Search over share of Sr replaced by Ca for a target formation energy of Sr3PbO (Pm-3m)

For Sr3PbO (Pm-3m), the question is which share of Sr replaced by Ca gives a formation energy of -1.64 eV/atom within 0.01 eV/atom. Each run is a PBEsol calculation in VASP 6.6.1. Calculations are available only at 0, 33.3, 66.7 and 100 %.

The search begins at 33.3 % with a result of -1.55 eV/atom.

Too high so far. A second run at 0 % fixes the direction and gives -1.53 eV/atom.

The change moved away from the target. A run on the other side, at 100 %, gives -1.64 eV/atom.

This is within the tolerance of the target, and the search ends after three runs.

All runs described above are listed below in the order in which they were made.

| share replaced (%) | formation energy (eV/atom) |
|---|---|
| 33.3 | -1.55 |
| 0 | -1.53 |
| 100 | -1.64 |